For FeCoSi4 (R-3m), the question is at which pressure the lattice parameter a reaches 3.78 Å, within 0.01 Å. Calculations with optB88-vdW in VASP 6.6.1 answer it one run at a time. Only the following settings can be computed: 0, 5, 10 and 15 GPa.

At 10 GPa, the starting point, the result is 3.74 Å.

The value so far is too low. Since pressure usually shortens the lattice parameters, the next setting to try is 5 GPa, on the side this points to. It gives 3.78 Å.

With this, the target of 3.78 Å is met within the tolerance, and no further runs are needed.